**Finding the strain along [010] under uniaxial stress at which ZnCdTeSe (Pmm2) reaches the wanted volume per atom**

This report tracks a search for the strain along [010] under uniaxial stress that brings the volume per atom of ZnCdTeSe (Pmm2) to 27.74 Å³ within 0.02 Å³, using PBEsol in GPAW 26.7.0. At present, runs can be done only at -2, -1, 0, +1 and +2 %.

Starting at 0 % gives 27.83 Å³.

The value so far is too high. Since stretching a crystal usually gives it more volume, the next run used -2 %, which gave 27.62 Å³.

A straight line through the last two results meets the target at about -0.9 %, so we run at the nearest available setting, -1 %, and get 27.73 Å³.

This is within tolerance of the target, so the search ends.

The table lists every run above in the order it was made.

```
strain (%)  volume per atom (Å³)
0                          27.83
-2                         27.62
-1                         27.73
```